## Crystals that contain antimony screened for minimum direct gap

We look for a minimum direct gap of 1.9 eV, within 0.1 eV, among 15 crystals that contain antimony. Each candidate gets its own HSE06@PBE calculation in GPAW 26.7.0. The geometries used here were relaxed with r2SCAN first. The table lists the mean atomic mass of each candidate, which is already known:

```
candidate,mean atomic mass (u)
Li2NbSbO6 (P4/m),32.45
SbF3 (Fm-3m),44.69
AlGa3SbAs3 (Cm),72.83
Li3Sb (Fm-3m),35.65
KSb2 (C2/m),94.21
Al4In2Sb3As3 (Cm),77.30
Al4SbAsP2 (P-42m),45.82
InAlSb2 (R3m),96.33
Al8Sb4As3P (C2),59.91
Al3Ga3Sb2As4 (Cm),69.44
AlGa2SbAs2 (I-4m2),73.01
Cs3Sb (P6_3/mmc),130.12
GaAlSb2 (R3m),85.06
AlGa2Sb2As (Imm2),80.81
BSbO4 (P3_121),32.76
```

Earlier work on crystals that contain antimony links mean atomic mass to minimum direct gap. A higher mean atomic mass mostly comes with a smaller minimum direct gap. The choice of candidates follows this. First comes Al3Ga3Sb2As4. The calculated minimum direct gap is 1.3 eV. Too low. Next comes Al8Sb4As3P, whose mean atomic mass is lower at 59.91 u. Its result is 1.8 eV. This is within the tolerance. The search is complete.